# Search over pressure for a target volume per atom of RuO4 (C2/c)

Which pressure gives RuO4 (C2/c) a volume per atom of 14.71 Å³, within 0.10 Å³? Runs with PET-OMat-S+D3(BJ) in UPET settle it. Only 0, 1, 2 and 3 GPa are available as settings for the runs.

At 0 GPa, the first result is 15.66 Å³. So far the result is too high, and pressure lowers the volume per atom. The search therefore moves to 1 GPa and obtains 14.69 Å³. The result is close enough to 14.71 Å³, and the search ends here.